Which of 13 crystals that contain phosphorus has an estimated Vickers hardness of 4.80 GPa, within 0.20 GPa? The estimated Vickers hardness is calculated with PET-OMAD-S in UPET 0.3.1, one candidate at a time. Values of the formation energy for all candidates were available from earlier calculations and are collected below.

| candidate | formation energy (eV/atom) |
|---|---|
| In4SbP3 (R3m) | -0.1337 |
| In4As2PN (Cm) | -0.0291 |
| Al5Ga3As4P4 (Cm) | -0.2331 |
| GaBSbP (P3m1) | -0.0305 |
| In5Sb2P3 (Imm2) | -0.1233 |
| Al3InP4 (P-43m) | -0.4681 |
| Ga5SbAsP3 (R3m) | -0.2884 |
| BP (zinc blende) | -0.4430 |
| Ga7As5P2 (R3m) | -0.3310 |
| In8As4P3N (R3m) | -0.1051 |
| Al2Ga4P3N3 (P3m1) | -0.4787 |
| Ga2InP3 (Imm2) | -0.3247 |
| In3SbAsP (P3m1) | -0.1227 |

Since earlier results for crystals that contain phosphorus mostly pair a higher formation energy with a lower estimated Vickers hardness, the candidates are chosen accordingly. The first candidate is Ga2InP3, with an estimated Vickers hardness of 5.62 GPa. The result exceeds the target. The next candidate therefore has a higher formation energy: Al5Ga3As4P4 (-0.2331 eV/atom), which gives 5.10 GPa. Joining the last two results by a straight line gives about -0.1803 eV/atom as the formation energy for the target. In4SbP3, with -0.1337 eV/atom, is nearest among those left and gives 3.39 GPa. The search produced no match. Its rule and the results obtained narrow the required formation energy to between -0.2331 eV/atom and -0.1337 eV/atom, and no candidate still untested lies in that range. Of the crystals computed, Al5Ga3As4P4 gave the closest value, 5.10 GPa.